Finding the strain along [110] under uniaxial stress that gives SrZrO3 (I4/mcm) a target volume per atom

Goal: a volume per atom of 14.33 Å³ for SrZrO3 (I4/mcm), within 0.01 Å³, by varying the strain along [110] under uniaxial stress. All runs use MACE-MPA-0 in MACE 0.3.16. Each run must use one of the following settings: -3, -2, -1 and 0 %.

Run 1 at −2 %: 14.25 Å³. So far the value is too low. Given that stretching a crystal usually gives it more volume, 0 % is run next and produces 14.42 Å³. The linear estimate from the last two runs is about −1.1 %. The next run uses the nearest available setting, −1 %, and gives 14.33 Å³. That is close enough to 14.33 Å³, and no further runs are made.